## Finding a crystal with a target volume per atom among crystals of three elements

Suppose we need a crystal with a volume per atom of 15.97 Å³, within 0.40 Å³, and we have 11 crystals of three elements to choose from. The volume per atom is calculated with PBEsol in Quantum ESPRESSO 7.5, one candidate at a time. The following table lists the candidates together with their mean atomic mass, which is already known.

| candidate | structure | mean atomic mass (u) |
|---|---|---|
| Ca2VN3 | C2/c | 28.85 |
| Li2ClF | P4/mmm | 17.08 |
| SrCu2Sb2 | P4/nmm | 91.65 |
| CaNi2Si2 | I4/mmm | 42.73 |
| WSi3C4 | P3m1 | 39.52 |
| Al2NiRh | P4/mmm | 53.89 |
| ScIn3N4 | Pc | 55.68 |
| TiTaO4 | I4_1md | 48.80 |
| Al3GaSb4 | P-4m2 | 79.71 |
| Zr2AlN | P6_3/mmc | 55.86 |
| V4Fe4N | Imm2 | 49.02 |

A helpful pattern comes from earlier results for crystals of three elements: when the mean atomic mass is higher, the volume per atom is mostly larger too. We use this to decide where to look.

1. For Li2ClF, the first candidate, the result is 12.69 Å³.
2. Since the result is too low, the next candidate should have a higher mean atomic mass. Ca2VN3, at 28.85 u, gives 13.69 Å³.
3. Estimate by straight line: mean atomic mass ≈ 55.69 u. Next ScIn3N4 (55.68 u): 15.07 Å³.
4. From a linear estimate based on the last two results, the target lies at a mean atomic mass of about 73.18 u. Among those left, Al3GaSb4 is nearest (79.71 u) and gives 28.96 Å³.
5. A linear estimate from the last two results gives a mean atomic mass of about 57.24 u. The closest remaining candidate is Zr2AlN, at 55.86 u. The result is 16.07 Å³.

So this is the crystal we were looking for, with a result close enough to 15.97 Å³. The search took five runs.